Among 8 crystals that contain nitrogen, which one has a Debye temperature of 751.94 K, to within 20.00 K? Each candidate is calculated in turn with WC, using SIESTA. The table below lists the mean atomic mass of each candidate, which is already known.

```
candidate,structure,mean atomic mass (u)
SrLi4N2,I4_1/amd,20
Y2GaN3,I4/mmm,48
GaN,rock salt,42
InN,zinc blende,64
Zr2N2O,I4/mmm,45
MgZrN2,R-3m,36
Ca6Sb2AsN,Fm-3m,57
Sc2GaN3,I4/mmm,34
```

To guide the choice, we rely on earlier results for crystals that contain nitrogen: where the mean atomic mass is higher, the Debye temperature is mostly lower.

The first candidate is Y2GaN3, whose Debye temperature comes out at 584.56 K.

To bring the value up, we pick a crystal with a lower mean atomic mass: MgZrN2, at 36 u. This gives 738.36 K.

As this falls within the tolerance, the search ends with this crystal, after two runs in total.